What biaxial strain in the (10-10) plane gives InGaZnO4 (R3m) the band gap we want?

The aim is to find the biaxial strain in the (10-10) plane that gives InGaZnO4 (R3m) a band gap of 1.10 eV, within 0.01 eV. This is worked out with a series of calculations using PBEsol in Quantum ESPRESSO. The possible settings are 0, +0.5, +1 and +1.5 %. Runs at other values are not an option.

We start at 0 % and get 1.18 eV. The opening run sat at one end of the range of settings, and its value was too high. With only one direction left to explore, we move to +0.5 %, which produces 1.14 eV. Drawing a straight line through the last two results puts the target near +1.00 %. We take +1 %, the closest setting on offer, and get 1.10 eV. This meets the target of 1.10 eV within the tolerance, so no further runs are needed. In all, the search took three runs.